We search for the strain along [111] under uniaxial stress at which the basal-plane product of resistivity and mean free path of TiN (rock salt) reaches 6.013 ×10⁻¹⁶ Ω m² within 0.007 ×10⁻¹⁶ Ω m², computing each run with PBEsol in VASP. Runs are possible only at -2, -1, +1 and +2 %, and the search therefore stays within this set.

Starting at -1 %, we find 5.936 ×10⁻¹⁶ Ω m². This is too low, and one run does not show which way to go, so we make a second run at -2 %. It gives 6.010 ×10⁻¹⁶ Ω m². The value falls within the tolerance. We stop the search.